The search varies the biaxial strain in the (0001) plane until the volume per atom of C (R-3m) matches 8.433 Å³ within 0.030 Å³, using LDA in CP2K 2026.2. Runs are possible at -3, -2, -1 and 0 % only.

At 0 %, the first calculation gives 8.866 Å³. The value so far is too high. Since stretching a crystal usually gives it more volume, the search moves to -1 %, which gives 8.659 Å³. The last two runs, joined by a straight line, point to about -2.1 %. The search takes -2 %, the nearest available, and obtains 8.454 Å³. The value falls within the tolerance of the target, which ends the search.